We look for the biaxial strain in the (110) plane that brings the band gap of LiGeBO4 (I-4) to 6.65 eV. A deviation of 0.01 eV is allowed. The method is HSE06@PBE, in GPAW. All structures had been relaxed with PBEsol first. That is a different method from the one used here. The choice of setting is limited to -0.5, 0, +0.5 and +1 %.

The first run is at 0 %. It gives 6.68 eV. The value is above the target. The direction is not yet known. A second run at +1 % gives 6.60 eV. A linear estimate from the last two runs gives about +0.37 %. The closest setting we can use is +0.5 %. The result is 6.64 eV. This is within the tolerance. The search ends.